To find the pressure that brings the minimum direct gap of ScGaS3 (P3m1) to 1.276 eV (within 0.005 eV), I ran a series of PW91 calculations with GPAW. Before these calculations, the structures had been relaxed with a different method, PBE+D3(BJ). The choice is limited to 0, 0.5, 1 and 1.5 GPa, so any answer has to be one of those.

A first calculation at 1 GPa comes out at 1.337 eV. Too high, but a single run doesn't show the trend. A second run at 0 GPa gives 1.275 eV. That meets the target within the tolerance, and the search ends here. For exactly 1.276 eV, interpolation between the runs gives about 0.016 GPa.